# Finding the share of Bi replaced by As that gives Bi2Sb2Te3Se3 (Cm) a target density

The density of Bi2Sb2Te3Se3 (Cm) depends on the share of Bi replaced by As. Which share of Bi replaced by As gives 6.296 g/cm³, within 0.040 g/cm³? PBE+D3(BJ) calculations in VASP are used to find out. Runs are available only at 0, 25, 50, 75 and 100 %.

The first run is at 25 %. It gives 6.947 g/cm³.

This is above the target. To find the direction, a second run is made at 50 %. It gives 6.718 g/cm³.

A linear estimate from the last two runs puts the target at about 96 %. The next run is at 100 %, the nearest setting. Result: 6.322 g/cm³.

This meets the target of 6.296 g/cm³. No further runs.

The table below gives every run described above, in order.

```json
[
  {"share replaced (%)": 25, "density (g/cm³)": 6.947},
  {"share replaced (%)": 50, "density (g/cm³)": 6.718},
  {"share replaced (%)": 100, "density (g/cm³)": 6.322}
]
```